**How the biaxial strain in the (100) plane is chosen to give TiSi (Pnma) a wanted strain normal to the plane**

A value of the biaxial strain in the (100) plane is looked for at which the strain normal to the plane of TiSi (Pnma) lies within 0.2 % of −1.6 %. The calculations are done in GPAW with PBE. Runs are restricted to a fixed set of settings, namely -2.4, -1.2, +1.2 and +2.4 %.

At −1.2 %, the first run gives 1.1 %. A value that is too high has been obtained. As a crystal that is stretched in a plane usually gets thinner across it, the next run is made at +2.4 %. This run yields −2.0 %. The target lies between the results at −1.2 % and +2.4 %, so the next run is made at +1.2 %, between the two. It gives −1.0 %. The search ends here without success. Between +1.2 % and +2.4 % there is no further setting, and the target of −1.6 % is passed somewhere between their results, yet both lie outside the tolerance. +2.4 % gives the nearest value, −2.0 %. Interpolating linearly, about +1.9 % would be needed.